For Y3ScCu4 (Im-3m), the biaxial strain in the (111) plane was sought at which the strain normal to the plane equals -0.39 % to within 0.08 %, using the unnamed plane-wave code with r2SCAN. The runs are restricted to the settings -1, -0.5, +0.5 and +1 %.

The first setting tested was +1 %, giving -0.78 %. Because a crystal that is stretched in a plane usually gets thinner across it, a result that is too low indicates on which side the next setting lies. -0.5 % was therefore run, giving 0.41 %.

A straight line through the last two runs reaches the target at about +0.51 %. The nearest available setting, +0.5 %, gave -0.40 %. With this result inside the tolerance, the search was concluded after three runs.